**Setting the volume per atom of CdTe (zinc blende) by means of strain along [111] under uniaxial stress**

The volume per atom of CdTe (zinc blende) depends on the strain along [111] under uniaxial stress. The aim is a value of 34.44 Å³, within 0.01 Å³. The runs use WC in Quantum ESPRESSO. Calculations are available only at -1, -0.5, 0, +0.5 and +1 %.

The first run is at -0.5 %. It gives 34.37 Å³. A result that is too low calls for a change of setting. The change is chosen because stretching a crystal usually gives it more volume. 0 % is taken next. It yields 34.44 Å³. The tolerance is met. The search took two runs in total.